Finding the biaxial strain in the (001) plane that gives TiNi2PdSi4 (Pm) the wanted density

The task is to find out at which biaxial strain in the (001) plane the density of TiNi2PdSi4 (Pm) equals 5.870 g/cm³, within 0.007 g/cm³, using calculations with PET-OMat-S in UPET. We can only run the calculations at the following settings: -3, -2, -1 and 0 %. Values in between are not available.

Our first run is at -2 %. It gives 5.834 g/cm³.
Our result is too low, so we need to move the setting. We know that stretching a crystal usually lowers its density. That points us to -3 %, which gives 5.872 g/cm³.
This result is within the tolerance, and we are done after two runs.
Between the runs, the value should pass 5.870 g/cm³ at about -2.95 %, if we interpolate.